The aim is the pressure at which HfPbSO2 (P4/mmm) has a mean nearest-neighbour distance of 2.2571 Å, to within 0.0030 Å. Calculations use PET-OMAD-S in UPET. Runs are restricted to 0, 3, 6 and 12 GPa, and the search is confined to these settings.

A first run at 0 GPa yields 2.3135 Å. It is known that pressure usually brings the atoms closer together. Because the current value is too high, the next run used 3 GPa and obtained 2.2972 Å.

Drawing a straight line through the last two results puts the target near 10.4 GPa. The run at 12 GPa, the nearest setting, gives 2.2560 Å. That result is within the tolerance, and the search stops after three runs.